Tuning the in-plane stress of SiS2 (I-42d) through the biaxial strain in the (001) plane

At which biaxial strain in the (001) plane does the in-plane stress of SiS2 (I-42d) reach -0.183 GPa, within 0.040 GPa? Calculations with PBE+D3(BJ) in CP2K 2026.2 should answer this. Only a fixed set of settings can be run here: -1.5, -0.75, +0.75 and +1.5 %.

We start at +1.5 % and get 0.353 GPa.

So far the result is too high. We know that more stretching needs more tensile stress. That points to -0.75 %, which gives -0.182 GPa. That matches -0.183 GPa within the tolerance, so no more runs are needed.